The question was which of these 8 crystals that contain selenium reaches a lattice thermal conductivity at 300 K of 1.2 W/(m K), give or take 0.3 W/(m K). I worked through them one by one with r2SCAN in the unnamed plane-wave code.

The table below lists the transverse speed of sound of each candidate, which I took from earlier calculations.

| candidate | structure | transverse speed of sound (km/s) |
|---|---|---|
| AlCuSe2 | I-42d | 2.570 |
| GaAgSe2 | I-42d | 1.754 |
| In2CuAsSe2 | I-4m2 | 2.091 |
| ZnCd3Te2Se2 | P3m1 | 1.634 |
| MgCdSeS | Pmm2 | 2.091 |
| ZnCdSeS | Pmm2 | 2.118 |
| CdHgSeS | Pmm2 | 1.513 |
| InCuSe2 | P-4m2 | 2.026 |

The choice was guided by earlier results on crystals that contain selenium: those with a higher transverse speed of sound mostly also have a higher lattice thermal conductivity at 300 K.

I began with In2CuAsSe2 and found a lattice thermal conductivity at 300 K of 7.3 W/(m K). Too high. Next I took CdHgSeS, whose transverse speed of sound is lower (1.513 km/s), and got 1.2 W/(m K). That makes this the crystal I was after, matching 1.2 W/(m K) closely enough.